**Selecting from crystals of space group Cm by minimum direct gap**

We look among 11 crystals of space group Cm for one whose minimum direct gap equals 0.743 eV to within 0.040 eV. Each candidate in turn receives an r2SCAN+rVV10 calculation in VASP 6.6.1. Before these calculations, we relax the crystal structures with PBE+D3(BJ). We know the mean atomic mass of all candidates in advance, as the table below shows.

```json
[
  {"candidate": "Bi3Sb3Te5Se4", "mean atomic mass (u)": 129.74},
  {"candidate": "Hf2Se3S", "mean atomic mass (u)": 104.33},
  {"candidate": "Bi2Sb2Te3S3", "mean atomic mass (u)": 114.05},
  {"candidate": "In6Se5S", "mean atomic mass (u)": 92.99},
  {"candidate": "SnSeS", "mean atomic mass (u)": 76.58},
  {"candidate": "Bi2Sb2Te5Se", "mean atomic mass (u)": 137.85},
  {"candidate": "Ga2TeSe", "mean atomic mass (u)": 86.50},
  {"candidate": "As4Se3S3", "mean atomic mass (u)": 63.28},
  {"candidate": "Al2TeSe", "mean atomic mass (u)": 65.13},
  {"candidate": "WMoTe3S", "mean atomic mass (u)": 115.77},
  {"candidate": "In2TeSe", "mean atomic mass (u)": 109.05}
]
```

The choice of the next candidate follows a trend seen in earlier results for crystals of space group Cm: a higher mean atomic mass mostly comes with a smaller minimum direct gap. For Bi3Sb3Te5Se4, our first candidate, the calculation yields 0.175 eV. Too low a value calls for a lower mean atomic mass. With 92.99 u, In6Se5S fits, and its calculation yields 0.767 eV. The result meets the target of 0.743 eV, so this crystal is the one sought.